Finding a crystal with a set elastic constant C44 among crystals of space group P-62m

This section searches 10 crystals of space group P-62m for an elastic constant C44 of 210.0 GPa, within 4.0 GPa. Each candidate is calculated in turn with PBEsol in GPAW 26.7.0.

The mean nearest-neighbour distance of each candidate is known from earlier calculations. The table lists these values.

| candidate | mean nearest-neighbour distance (Å) |
|---|---|
| Ti3Ta3SiGe2 | 2.58 |
| Zr3Ti3SiGe2 | 2.66 |
| BaI2 | 3.51 |
| W6Si2Ge | 2.58 |
| BaLiP | 3.00 |
| Ti3Nb3SiGe2 | 2.58 |
| NaSrSb | 3.23 |
| Ta2NbP3 | 2.52 |
| BaCl2 | 3.11 |
| TiWGe | 2.59 |

For crystals of space group P-62m, earlier results link mean nearest-neighbour distance and elastic constant C44. A higher value of one mostly comes with a lower value of the other. The choice of candidates follows this. Candidate 1 is NaSrSb, with an elastic constant C44 of 26.5 GPa. The value is below the target. The next candidate should have a smaller mean nearest-neighbour distance. Ta2NbP3 has 2.52 Å, and it gives 210.4 GPa. This value is close enough to the target. No further crystal is checked.